The mean nearest-neighbour distance of CoPtIrRuSi8 (Pmm2) should come to 2.367 Å, within 0.001 Å. The question is which biaxial strain in the (001) plane achieves this. Runs with r2SCAN in the unnamed code are used to find out. Settings are fixed in advance. They are -2.4, -1.2, 0, +1.2 and +2.4 %, and runs are possible at these only.

A first calculation at 0 % gives 2.359 Å. So far the result is too low. Since stretching a crystal usually moves its atoms apart, the search moves to +2.4 %. That run gives 2.377 Å. The last two runs define a straight line. It meets the target near +1.1 %. The run is made at +1.2 %, the nearest setting, and gives 2.367 Å. The target is met. The search ends here, after three runs.